The aim is to find the pressure at which the lattice parameter a of MgSiN2 (I-42d) reaches 4.612 Å, within 0.002 Å. This is determined by calculations with PBE in Quantum ESPRESSO. Runs can be carried out at 0, 2.5, 5 and 7.5 GPa only.

Starting at 0 GPa, the value obtained is 4.628 Å. At this stage the result is too high. It is known that pressure usually shortens the lattice parameters. The search therefore moves to 5 GPa, where the calculated value is 4.598 Å. On a linear estimate from the last two runs, the target lies near 2.7 GPa. The closest setting available is 2.5 GPa, and the result there is 4.612 Å. This is sufficiently close to 4.612 Å, and the search concludes at this point.